We ask at which biaxial strain in the (0001) plane the density of MgCdSeS (P3m1) reaches 3.839 g/cm³, within 0.005 g/cm³. PBE calculations in SIESTA answer this. Calculations are available only at -0.75, 0, +0.75 and +1.5 %.

We start at +1.5 %. This gives 3.779 g/cm³.

So far the value is too low. The next setting is 0 %, chosen because stretching a crystal usually lowers its density. It gives 3.841 g/cm³.

The target is reached within the tolerance. In total, two runs were made.